Calculations with r2SCAN in the unnamed plane-wave code determine the effective hole mass of 8 crystals that contain tellurium, one at a time, until one comes to 0.30 mₑ, within 0.01 mₑ.

For each candidate, the band gap is known from earlier calculations:

```
candidate,structure,band gap (eV)
Cd5TeSe3S,Imm2,0.9
Mg2Zn5Te6S,R3m,1.2
Zn2AlAuTe4,I-42m,1.2
Mg2Zn3Te3Se2,R3m,1.2
Zn4Cd2Te2SeS3,Cm,0.8
Cd2Pb3Te3Se2,Cm,1.2
AlGa2Cd3Sb3Te3,Cm,0.6
CdCuAgSiTe4,I-4,0.6
```

Among crystals that contain tellurium, a larger band gap has mostly gone with a larger effective hole mass in earlier results. The search uses this to pick the next candidate.

A first calculation for AlGa2Cd3Sb3Te3 yields 0.12 mₑ. Too low, so the search moves to a larger band gap. Cd5TeSe3S, with 0.9 eV, gives 0.27 mₑ. The target lies above this value, so Mg2Zn5Te6S, at a larger band gap of 1.2 eV, is calculated next: 0.30 mₑ. The crystal matches the target of 0.30 mₑ. The search ends after three runs.